## Which pressure gives the target mean nearest-neighbour distance for MoSnTe2S2 (P-6m2)

Using CP2K 2026.2 with LDA, I looked for the pressure at which the mean nearest-neighbour distance of MoSnTe2S2 (P-6m2) came to 2.636 Å, allowing a deviation of 0.002 Å. The set of settings open to calculation was 0, 1.5, 3, 4.5 and 6 GPa, and nothing else.

My first run was at 0 GPa. It gave 2.660 Å.

With the result too high, I used the fact that pressure usually brings the atoms closer together to pick the side of the next step. 1.5 GPa gave 2.652 Å.

The last two runs, joined by a straight line, pointed to about 4.5 GPa. The closest setting I could use was 4.5 GPa, and it gave 2.636 Å.

That matched the target of 2.636 Å within the tolerance, so I stopped.

The runs described above, in the order they were made, were as follows:

| pressure (GPa) | mean nearest-neighbour distance (Å) |
|---|---|
| 0 | 2.660 |
| 1.5 | 2.652 |
| 4.5 | 2.636 |